Using Quantum ESPRESSO 7.5 at the PBE level, I search 12 crystals of space group P2 that contain silicon for a lattice parameter b of 6.5129 Å, with a tolerance of 0.0400 Å, calculating one candidate at a time. Each candidate's mean atomic mass is known in advance, as listed in the following table.

```json
[
  {"candidate": "NbVWSi6", "mean atomic mass (u)": 55.13},
  {"candidate": "Li2ZnSi2O6", "mean atomic mass (u)": 21.04},
  {"candidate": "TaNbVSi6", "mean atomic mass (u)": 54.81},
  {"candidate": "TiSiO4", "mean atomic mass (u)": 23.32},
  {"candidate": "HfSiGeO6", "mean atomic mass (u)": 41.69},
  {"candidate": "ZrHf2SiO8", "mean atomic mass (u)": 50.36},
  {"candidate": "SiGe2SnO8", "mean atomic mass (u)": 35.00},
  {"candidate": "SiGe2Sn3O12", "mean atomic mass (u)": 40.08},
  {"candidate": "HfSi3O8", "mean atomic mass (u)": 32.56},
  {"candidate": "TiSiCO6", "mean atomic mass (u)": 20.44},
  {"candidate": "Hf2SiSnO8", "mean atomic mass (u)": 52.65},
  {"candidate": "SiGeCO6", "mean atomic mass (u)": 23.19}
]
```

For crystals of space group P2 that contain silicon, earlier results indicate that the lattice parameter b is mostly larger where the mean atomic mass is higher. This guides my choice.

For the first candidate, HfSi3O8, the calculation gives 5.1431 Å. With the result below the target, I move to NbVWSi6, whose mean atomic mass of 55.13 u is higher. The calculation gives 6.4886 Å. The value agrees with 6.5129 Å within the tolerance, so this crystal is the answer to the search.